The question addressed was which of 11 films that contain indium attains a surface energy of 1.08 J/m², within 0.03 J/m². The surface energy was calculated successively for single candidates, using PBEsol with Quantum ESPRESSO.

From earlier calculations, the following values of mean nearest-neighbour distance are available for the candidates.

| candidate | crystal structure | film | mean nearest-neighbour distance (Å) |
|---|---|---|---|
| In2NiCu2Au(11-20) | P3m1 | 6.6 Å | 2.6258 |
| Al3In2As3P2(11-20) | R3m | 8.1 Å | 2.4183 |
| Sc3AlInN5(010) | Cm | 8.9 Å | 2.1268 |
| ScIn3(111) | Cu3Au type | 12.9 Å | 3.0720 |
| InCuSe2(11-20) | P3m1 | 4.1 Å | 2.3845 |
| YScInN3(110) | I4mm | 4.7 Å | 2.2053 |
| AlInCdO4(11-20) | R3m | 5.0 Å | 1.9390 |
| In2Hg(100) | I4/mmm | 3.4 Å | 2.9554 |
| BaIn4(100) | I4/mmm | 9.9 Å | 3.0983 |
| In3As2P(11-20) | P3m1 | 4.3 Å | 2.5411 |
| GaInN2(11-20) | R3m | 8.4 Å | 1.9569 |

The selection is guided by earlier results for films that contain indium, in which a larger mean nearest-neighbour distance mostly went with a lower surface energy.

The search was started with Al3In2As3P2(11-20). Its surface energy was found to be 0.69 J/m².

Since the last result was too low, a candidate with a smaller mean nearest-neighbour distance was taken. For AlInCdO4(11-20) (1.9390 Å), 1.09 J/m² was obtained.

The value of 1.09 J/m² for AlInCdO4(11-20) satisfies the target of 1.08 J/m². This concluded the search after two runs.